# Density across crystals that contain aluminium: locating a match

Goal: a density of 8.9 g/cm³, with a tolerance of 0.2 g/cm³. Candidates: 12 crystals that contain aluminium. Method: PET-OMat-S in UPET, one crystal per run. Already at hand is the mean atomic mass of every candidate:

```
candidate,structure,mean atomic mass (u)
GaAlN2,P-4m2,31.2
Al8FeRuOs2,Pm,62.8
AlCuW2O8,C2/c,48.9
Mn4AlInB4,Cmmm,40.5
TaAlAgRu,I-4m2,104.2
Al6As5P,Pm,47.3
Hf3Al2Pb3C2,P-4m2,123.5
AlIn6Sb2As5,Cm,95.3
ScAlIn2N4,Fmmm,44.7
YAl2SiGe,P3m1,48.7
AlFe2SbO6,R3,35.6
TiMn6Al3As3,P-6m2,52.6
```

For crystals that contain aluminium, a higher mean atomic mass has mostly come with a higher density in earlier results, and the choice uses this.

Starting with AlCuW2O8 gives 7.4 g/cm³.

The last result is below the target, so the search moves to a higher mean atomic mass. Al8FeRuOs2, with 62.8 u, gives 7.5 g/cm³.

Too low. A crystal with a higher mean atomic mass comes next: AlIn6Sb2As5, at 95.3 u. It gives 5.2 g/cm³.

The rule of thumb fails for AlIn6Sb2As5, whose result drifted from the target. More than mean atomic mass is at work. To bring the value up, the next candidate has a higher mean atomic mass: Hf3Al2Pb3C2 (123.5 u). It returns 9.0 g/cm³.

Done in four runs: this crystal is the one that was looked for.